To find which of 13 crystals that contain silicon reaches a mean nearest-neighbour distance of 2.4639 Å (within 0.0300 Å), I calculated candidates one after the other using PET-MAD-S 1.6 in UPET.

Here are the known values of the mean atomic mass for all the candidates.

| candidate | mean atomic mass (u) |
|---|---|
| Zr2Ta2Si3Ge (Pm) | 88 |
| SiGe4C7 (Cm) | 34 |
| SiC3 (P3m1) | 16 |
| Cu12SiGeSn2 (Fmm2) | 69 |
| YRe2SiC (Cmcm) | 100 |
| Si3P4 (I-43d) | 30 |
| TiWSiC (R3m) | 68 |
| Si5Sn (C2/m) | 43 |
| Si3Ge (P2/m) | 39 |
| Si2Ge (C2/c) | 43 |
| SiGe (Cm) | 50 |
| SiGe6Sn (P3m1) | 73 |
| ZrHf7Si8 (Pmmm) | 98 |

For crystals that contain silicon, previous results suggest that the mean atomic mass and the mean nearest-neighbour distance mostly rise together. Candidates with a higher mean atomic mass should therefore have a larger mean nearest-neighbour distance, and I chose on that basis. First up was ZrHf7Si8, with a result of 2.6902 Å. That is too high, so the next candidate needed a lower mean atomic mass: SiGe6Sn, with 73 u. It gave 2.4765 Å. Since this is within the tolerance, this crystal is the answer, found after two runs.